Sequential LAK calculations in VASP are used to identify, among 11 crystals that contain arsenic, a crystal with a minimum direct gap of 1.2 eV within 0.1 eV. Geometries were taken from a preceding PBEsol relaxation. The mean atomic mass of each candidate is known beforehand and listed below.

| candidate | mean atomic mass (u) |
|---|---|
| Mg3As2 (Pn-3m) | 44.6 |
| InAs (wurtzite) | 94.9 |
| TiCdAs2 (R3m) | 77.5 |
| GaInAsP (Pmm2) | 72.6 |
| KZnAs (P6_3/mmc) | 59.8 |
| Mg3As2 (P-3m1) | 44.6 |
| YAs3O8 (Cm) | 36.8 |
| SnPbAs2 (I-42d) | 118.9 |
| MgGeAs2 (I-42d) | 61.7 |
| Ga3SbAs2 (P3m1) | 80.1 |
| GaIn4SbAs4 (R3m) | 95.0 |

Earlier results for crystals that contain arsenic show that a higher mean atomic mass mostly accompanies a smaller minimum direct gap. This trend guides the choice of candidates.

Initial candidate: SnPbAs2, with 0.4 eV. The last value lies below the target. Moving to a lower mean atomic mass, InAs (94.9 u) is calculated, and 0.6 eV is obtained. The result is too low. Next is a crystal with a lower mean atomic mass: GaInAsP, with 72.6 u. It gives 1.2 eV. With this result, the crystal matching the target of 1.2 eV is found.